A screen of films with (010) faces for a chosen electron affinity

Using r2SCAN in VASP, the electron affinity was computed candidate by candidate to find, among 10 films with (010) faces, one at 4.254 eV within 0.070 eV. Structural relaxation had been performed beforehand with PBE.

Earlier calculations had provided the band gap for every candidate, as summarised in the following table.

```
candidate       crystal structure    film  band gap (eV)
Pb6SeS5(010)                 C2/m  12.8 Å            1.4
Li2ZrO3(010)                 C2/c   4.5 Å            2.2
Nb2Se3(010)                P2_1/m   3.4 Å            0.2
HfO2(010)                  P2_1/c   5.2 Å            2.4
Ge2TeS(010)                    Cm   8.1 Å            1.1
AlH3(010)                    Pnnm   7.4 Å            3.5
Ga3In2P5(010)                  Cm   4.0 Å            2.1
Si2Ge2SnC(010)                 Cm   7.4 Å            0.4
Si5SnC2(010)                   Cm   3.6 Å            1.0
GaCuSeS(010)                   Cc   3.9 Å            2.3
```

The selection relied on a trend observed earlier for films with (010) faces: where the band gap was larger, the electron affinity was mostly smaller.

1. For HfO2(010), calculated first, the electron affinity came out as 1.650 eV.
2. This result was too low, so a crystal with a smaller band gap was taken next: Si2Ge2SnC(010), with 0.4 eV, gave 4.383 eV.
3. Since the value exceeded the target, the next candidate was chosen with a larger band gap. The calculation for Ge2TeS(010) (1.1 eV) yielded 4.015 eV.
4. The result fell short of the target, so a candidate with a smaller band gap was calculated next. For Si5SnC2(010), with 1.0 eV, the result was 4.161 eV.

The interval from 0.4 eV to 1.0 eV in band gap was indicated by the results and the search rule as the location of the wanted crystal. No untried candidate lay within it, so the search was closed. The closest computed value was that of Si5SnC2(010), 4.161 eV.